## Crystals of space group P-3m1: screening by minimum optical phonon frequency

Search among 13 crystals of space group P-3m1 for a minimum optical phonon frequency of 74.0 cm⁻¹, tolerance 4.0 cm⁻¹. Each candidate run separately with PET-MAD-S 1.6 in UPET 0.3.1. The table lists the mean nearest-neighbour distance for each candidate. These values come from earlier calculations.

| candidate | mean nearest-neighbour distance (Å) |
|---|---|
| AgAuPd2Sn2 | 2.767 |
| Pb3TeS2 | 3.047 |
| KInBr2 | 3.306 |
| Hf2CN | 2.285 |
| Ti3CN2 | 2.122 |
| SrCd2As2 | 2.817 |
| CaAg2S2 | 2.677 |
| Ca2MgF6 | 2.204 |
| NaLiTa2O4 | 2.153 |
| YIn2N3 | 2.357 |
| CuRh | 2.577 |
| CdPb2S3 | 2.885 |
| Cu3AuSn4 | 2.619 |

For crystals of space group P-3m1, a larger mean nearest-neighbour distance mostly goes with a lower minimum optical phonon frequency. That is from earlier results. We use it to pick the next candidate.

CuRh first. Result: 86.6 cm⁻¹. The value is too high. With a larger mean nearest-neighbour distance of 2.677 Å, CaAg2S2 is next and gives 71.9 cm⁻¹. That matches the target of 74.0 cm⁻¹. This is the crystal we looked for.